**Finding a crystal with a chosen substitution energy among germanium-doped crystals**

Out of 15 germanium-doped crystals, I looked for one with a substitution energy of 6.145 eV, within 0.200 eV. Each candidate was calculated in turn using PBEsol in the unnamed code. Values of the change in volume per atom from earlier calculations are available for all the candidates and are listed in the table.

```
candidate   crystal structure                      defect  change in volume (%)
TiAlCo2               Heusler  Ge-doped, cell of 32 atoms                  0.07
Zr5Si3               P6_3/mcm  Ge-doped, cell of 48 atoms                  0.16
SiS2                    I-42d  Ge-doped, cell of 48 atoms                  0.51
Mg2Pd3Si                 R-3m  Ge-doped, cell of 24 atoms                  0.86
Ni3Cu3Sb2               P-4m2  Ge-doped, cell of 32 atoms                 -1.57
HgTe              zinc blende  Ge-doped, cell of 32 atoms                  0.46
Cu2ZnSnS4                 I-4  Ge-doped, cell of 32 atoms                  2.20
SrSnO3                   Imma  Ge-doped, cell of 30 atoms                 -2.68
Na4HgP2                  R-3m  Ge-doped, cell of 28 atoms                  1.44
Y3AlN4                   R-3m  Ge-doped, cell of 32 atoms                  4.46
ZrHfSi2                P2_1/m  Ge-doped, cell of 32 atoms                  0.38
Mg2InAgTe4              I-42m  Ge-doped, cell of 32 atoms                 -0.41
Nb3In                   Pm-3n  Ge-doped, cell of 32 atoms                 -0.97
InBiO3                    R3c  Ge-doped, cell of 40 atoms                 -0.70
ScAlGa2O6                  R3  Ge-doped, cell of 40 atoms                  2.15
```

Earlier results for germanium-doped crystals show that those with a larger change in volume per atom mostly have a higher substitution energy, and this was used to guide the choice of candidates. For the first candidate, Ge-doped InBiO3, the substitution energy is 1.021 eV. As this is too low, a crystal with a larger change in volume per atom was needed, and Ge-doped Y3AlN4, at 4.46 %, gives 6.191 eV. This lies close enough to the target of 6.145 eV, so the search ended with this crystal after two runs.